# Volume per atom of crystals of four elements: selection of a candidate

The question is which of 11 crystals of four elements has a volume per atom within 0.6 Å³ of 26.1 Å³. PBEsol calculations in Quantum ESPRESSO are done for one candidate at a time.

The following table gives the known mean atomic mass of every candidate.

```
candidate   structure  mean atomic mass (u)
CsKAg2F6         I422                  50.2
Li2CuAgS2       P-6m2                  41.6
ScIn3B2N6          Cm                  41.3
Ba2TiPbO6        P4mm                  62.6
Sc2AlGa3N6       P31m                  34.2
AlIn3As3P        P3m1                  78.4
ZnHg2PbTe4       Pmm2                 148.0
Ti4GeSnO12         C2                  31.9
KAgWCl6         F-43m                  60.4
GaAuTeSe          R3m                 118.3
ScInCdC2        P-4m2                  59.2
```

The choice was guided by earlier results for crystals of four elements, in which a higher mean atomic mass mostly comes with a larger volume per atom. Starting with ZnHg2PbTe4, the calculated volume per atom is 35.3 Å³. Too high a value calls for a lower mean atomic mass. The next candidate, GaAuTeSe with 118.3 u, gives 27.1 Å³. The result is too high, so a crystal with a lower mean atomic mass is chosen next: AlIn3As3P, with 78.4 u. It gives 26.1 Å³. Since the result agrees with 26.1 Å³, this crystal is the one that was looked for.